## Biaxial strain in the (0001) plane as a means of setting the minimum direct gap of Si3Ge (R3m)

The aim is to identify the biaxial strain in the (0001) plane for which Si3Ge (R3m) exhibits a minimum direct gap of 1.125 eV within 0.050 eV. The calculations employ G0W0@PBE as implemented in VASP 6.6.1. The geometries used here were obtained from an earlier relaxation with PBEsol. Calculations could be carried out only at -2.4, -1.2, 0, +1.2 and +2.4 %.

A first calculation is made at 0 %, giving 1.768 eV. The result exceeds the target. As the direction of the dependence is not yet known, a further run at -1.2 % is performed, yielding 1.954 eV.

The direction proved wrong. A run at +1.2 %, on the opposite side, gives 1.424 eV. From a linear estimate through the last two points, the target is expected near +2.6 %. We therefore run at +2.4 %, the closest available setting, and obtain 1.097 eV. The result agrees with the target of 1.125 eV within the tolerance, which concludes the search.

For reference, the complete sequence of runs is given in the following table.

```
strain (%)  minimum direct gap (eV)
0                             1.768
-1.2                          1.954
1.2                           1.424
2.4                           1.097
```